The aim is to establish the biaxial strain in the (100) plane for which the density of MoB (Cmcm) lies within 0.01 g/cm³ of 8.68 g/cm³. To this end, runs at several settings were made with HSE06 in the unnamed code. It should be understood that results can be obtained solely at -0.5, 0, +0.5 and +1 %.

The initial run is made at -0.5 %. It gives 8.79 g/cm³.
At this stage the result is too high. It is known that stretching a crystal usually lowers its density, and the search therefore moves to 0 %, where the value is 8.74 g/cm³.
A straight line through the last two runs reaches the target at about +0.60 %. The nearest available setting is +0.5 %, which gives 8.68 g/cm³.
This result agrees with the target of 8.68 g/cm³ within the tolerance, and the search ends after three runs.